**Finding a crystal with a chosen degree of spin polarisation near the Fermi level among crystals of space group Imma**

There are 10 crystals of space group Imma to choose from. We want one whose degree of spin polarisation near the Fermi level is 30 %, within 2 %, and we calculate one candidate at a time with PBEsol in VASP. Earlier calculations provide a useful starting point. The table lists the volume per atom of every candidate.

<table>
<tr><th>candidate</th><th>volume per atom (Å³)</th></tr>
<tr><td>YMnCo</td><td>15.167</td></tr>
<tr><td>CeCoRu</td><td>15.752</td></tr>
<tr><td>FePdB2</td><td>8.909</td></tr>
<tr><td>RuPbO3</td><td>12.076</td></tr>
<tr><td>CoIrW</td><td>13.430</td></tr>
<tr><td>SrMnPt</td><td>19.628</td></tr>
<tr><td>CuSnO2</td><td>16.695</td></tr>
<tr><td>YVO3</td><td>11.040</td></tr>
<tr><td>FeNi2Pt</td><td>12.025</td></tr>
<tr><td>TiAlCu</td><td>14.234</td></tr>
</table>

Earlier results for crystals of space group Imma show that those with a larger volume per atom mostly have a lower degree of spin polarisation near the Fermi level. We use this to guide the choice.

1. Our first calculation is for TiAlCu. The degree of spin polarisation near the Fermi level is 17 %.
2. Too low. To bring the value up, we move to a smaller volume per atom. The next candidate is CoIrW with 13.430 Å³, and it gives 31 %.

The result lies within the tolerance, so we have found the crystal we wanted after two runs.